This search asks which strain along [010] under uniaxial stress gives GeSnO4 (Cmmm) a band gap of 0.97 eV, to within 0.01 eV. Each step is a PBEsol calculation in GPAW 26.7.0. We can compute the crystal only at -1.2, 0, +1.2 and +2.4 %.

The search opens at −1.2 % with a result of 1.02 eV. No setting lies past the first one, and that first run gives a value that is too high. The search therefore turns to the remaining side and tries +1.2 %, which produces 0.92 eV. A linear estimate from the last two results points to about 0.0 %. We run the closest setting, 0 %, and get 0.97 eV. This one is within the tolerance, and the search finishes.